This section determines the strain along [110] under uniaxial stress for which LiPb (CsCl type) has a Fermi velocity of 13.832 ×10⁵ m/s, with a tolerance of 0.020 ×10⁵ m/s. The calculations were done with FLEUR at the PBE level. The crystal structures had been relaxed with PBEsol before these calculations. Calculations are available only at the following settings: -3.6, -2.4, -1.2 and 0 %.

Run 1 at 0 % gives 13.999 ×10⁵ m/s. Starting from an end setting gave a result that is too high. The search therefore proceeds in the one direction left open, to -2.4 %, where the result is 13.821 ×10⁵ m/s. The result is within the tolerance, so no further runs are needed. Total: two runs. Interpolated between the calculated settings, the point at which the value equals 13.832 ×10⁵ m/s lies at about -2.25 %.